### Setting the volume per atom of SiGe (P3m1) through the pressure

The question is at which pressure the volume per atom of SiGe (P3m1) reaches 22.503 Å³, within 0.050 Å³. It is answered by calculations with GFN1-xTB in tblite 0.8.0. At settings other than 0, 1, 2, 3 and 4 GPa, no runs could be done.

At 4 GPa, the first calculation yields 22.048 Å³.

The current result is too low, and pressure lowers the volume per atom. This fixes the side on which the next setting is chosen. At 3 GPa the calculation gives 22.277 Å³.

A straight line fitted through the two latest points meets the target near 2.0 GPa. The closest setting available, 2 GPa, yields 22.520 Å³.

This result is close enough to the target of 22.503 Å³, so the search stops here, after three runs in total.

The following table records each run in the sequence in which it was made.

\begin{tabular}{lr}
\hline
pressure (GPa) & volume per atom (Å³) \\
\hline
4 & 22.048 \\
3 & 22.277 \\
2 & 22.520 \\
\hline
\end{tabular}